## Picking one of the crystals of space group P3m1 that contain sulfur by its band gap

I searched 8 crystals of space group P3m1 that contain sulfur for one with a band gap of 2.894 eV, allowing 0.100 eV either way. The band gap of each candidate came from a separate mBJ calculation in VASP 6.6.1. For the crystal structures, a relaxation with another method, PBEsol, was done first.

The mean atomic mass of every candidate was known beforehand. Here it is:

| candidate | mean atomic mass (u) |
|---|---|
| Cd4Te2SeS | 101.98 |
| MgCdHgS3 | 72.25 |
| MgZnS2 | 38.45 |
| ZnBe3Se2S2 | 39.31 |
| HgPbS2 | 117.98 |
| Hg2TeS | 140.21 |
| Zn3CdS4 | 54.60 |
| MgZn2SeS2 | 49.69 |

A helpful pattern from earlier work on crystals of space group P3m1 that contain sulfur is that those with a higher mean atomic mass mostly have a smaller band gap. We can use that to decide which candidate to try.

The search begins with Cd4Te2SeS. Its band gap is 1.391 eV.

Too low, so the next choice is a crystal whose mean atomic mass is lower. That is Zn3CdS4, at 54.60 u, and it comes out at 2.927 eV.

This is close enough to the target of 2.894 eV, so the search ends here, after two runs.